Task for CaZn2P2 (P-3m1): tune the biaxial strain in the (0001) plane until the minimum direct gap hits 1.74 eV, within 0.04 eV. All runs use TASK in GPAW 26.7.0. We take structures that were relaxed beforehand with PBEsol, not with the method of these calculations. The only settings we can calculate are -3, -1.5, 0, +1.5 and +3 %.

At -1.5 % the calculation returns 2.25 eV.

Too high so far, and the direction is unclear from a single run. We add a run at +1.5 %: 1.75 eV.

That lies close enough to 1.74 eV, and the search ends after two runs.